**On the biaxial strain in the (0001) plane required for a prescribed density of MnSe (NiAs type)**

Using the unnamed code at the PBE level, we search for the biaxial strain in the (0001) plane at which the density of MnSe (NiAs type) equals 5.840 g/cm³ within 0.010 g/cm³. The available runs are restricted to settings of -2, -1, 0, +1 and +2 %.

The first run, at -1 %, gives 5.879 g/cm³. The current value is too high. As stretching a crystal usually lowers its density, the appropriate next setting is 0 %, for which the calculation returned 5.805 g/cm³. Results for the neighbouring settings -1 % and 0 % lie on either side of the target of 5.840 g/cm³, and neither is within the tolerance. The best available setting is thus 0 %, which gives 5.805 g/cm³. Interpolating linearly between the two results yields an estimate of about -0.5 %.